This search varies the pressure for C (diamond). The target lattice parameter a is 3.5518 Å, within 0.0020 Å. Each run is a calculation with r2SCAN in VASP 6.6.1. The available settings are 0, 3, 6, 9 and 12 GPa. No other setting can be run.

The first run, at 0 GPa, gives 3.5633 Å. The value so far is too high. Since pressure usually shortens the lattice parameters, the next setting is 3 GPa. It gives 3.5555 Å. Right direction, too short a step. Next run further on, at 6 GPa: 3.5479 Å. Settings 3 GPa and 6 GPa are neighbours. Their results bracket 3.5518 Å, but neither lies within the tolerance. No setting in between is available. Best result: 3 GPa, with 3.5555 Å. Estimate from a straight line: about 4.5 GPa.